**Tuning the maximum zone-centre phonon frequency without LO shift of ZrHfO4 (R-3m): a search over pressure**

At which pressure does the maximum zone-centre phonon frequency without LO shift of ZrHfO4 (R-3m) come to 612.61 cm⁻¹, within 0.90 cm⁻¹? Calculations with r2SCAN, run in VASP, are used to find out. The settings open to calculation are limited to 0, 1.5, 3, 4.5 and 6 GPa.

The first run, at 0 GPa, gives 600.15 cm⁻¹. A value below the target from the first run, taken at an end of the range, leaves only one direction open. Next in that direction is 3 GPa, with a result of 608.95 cm⁻¹. A straight line through the last two runs reaches the target at about 4.2 GPa. The nearest available setting is 4.5 GPa, which gives 613.24 cm⁻¹. This meets the target within the tolerance, so the search is complete after three runs.